**Screening crystals of space group Cm by band gap**

We look for a crystal among 11 crystals of space group Cm with a band gap of 2.38 eV. A result within 0.09 eV counts. Each candidate is calculated on its own with PBEsol in GPAW 26.7.0. The crystal structures were relaxed with PBE before these calculations. Below is the known mean atomic mass for each candidate.

| candidate | mean atomic mass (u) |
|---|---|
| Ga3In3Sb4As2 | 99.21 |
| TaWCN | 97.70 |
| ScAl2In3N6 | 43.95 |
| Al6Sb3AsP2 | 55.34 |
| Zn4Ge3SnO12 | 39.51 |
| Al2GaInAsP3 | 50.79 |
| Li2CuTeS3I | 53.51 |
| GaIn5N6 | 60.66 |
| Si6Ge4SnC | 49.15 |
| AlGaIn4As5P | 80.13 |
| ScAl2GaSiO8 | 24.98 |

For crystals of space group Cm, earlier results show that the mean atomic mass and the band gap mostly move in opposite ways. So a higher mean atomic mass points to a smaller band gap. I chose candidates with this in mind.

Our first candidate is Li2CuTeS3I, with a calculated band gap of 0.99 eV. The value is too low, so the next crystal needs a lower mean atomic mass. We try ScAl2GaSiO8 (24.98 u) and get 3.43 eV. A linear estimate from the last two results gives a mean atomic mass of about 37.26 u. Zn4Ge3SnO12 is the closest of the remaining candidates, with 39.51 u. It gives 1.93 eV. After three runs, the search did not find the wanted crystal. Its mean atomic mass should lie between 24.98 u and 39.51 u, given the search rule and the results so far. We have no untried candidate with a mean atomic mass in that range. Of the crystals we tried, Zn4Ge3SnO12 came closest, with 1.93 eV.